**Tuning the ionisation energy of PbSe (single layer) by means of the biaxial strain in its plane**

The aim here is to find the biaxial strain in its plane at which PbSe (single layer) has an ionisation energy of 4.63 eV, within 0.02 eV, using r2SCAN calculations in VASP 6.6.1. Calculations can be carried out only at -1.2, 0, +1.2 and +2.4 %, so any answer is restricted to these settings.

At +2.4 %, the initial run yields 4.89 eV. The first run used a setting at the end of the available range, and its result was too high. Only settings on one side therefore remain, and the next to try is 0 %, which gives 4.63 eV. As this falls within the tolerance, the search is complete after two runs.